Goal: find one of 10 crystals that contain silicon with an estimated Vickers hardness of 9.6 GPa, within 0.2 GPa. Candidates are calculated one by one with r2SCAN in the unnamed plane-wave code. Earlier calculations provide the volume per atom for all candidates, as listed here.

\begin{tabular}{lrr}
\hline
candidate & structure & volume per atom (Å³) \\
\hline
Si13C & R3 & 18.36 \\
SiSn & C2/m & 26.96 \\
SiSn & zinc blende & 27.24 \\
Si3Ge & P-4m2 & 20.72 \\
SiGe & P-6m2 & 21.33 \\
SiSn7 & P3m1 & 33.24 \\
Si5Sn & P3m1 & 22.36 \\
Si3N4 & I-43d & 9.55 \\
Si4GeSn3 & P-43m & 25.69 \\
Si7C & Pmm2 & 17.30 \\
\hline
\end{tabular}

Among crystals that contain silicon, a larger volume per atom mostly goes with a lower estimated Vickers hardness. Earlier results show this, and the search uses it.

1. The first candidate is Si3Ge. Its estimated Vickers hardness comes out as 10.0 GPa.
2. The result is above the target. Next is SiGe, whose volume per atom is larger, at 21.33 Å³. It gives 9.5 GPa.

This is the one that was looked for. The search stops after two runs.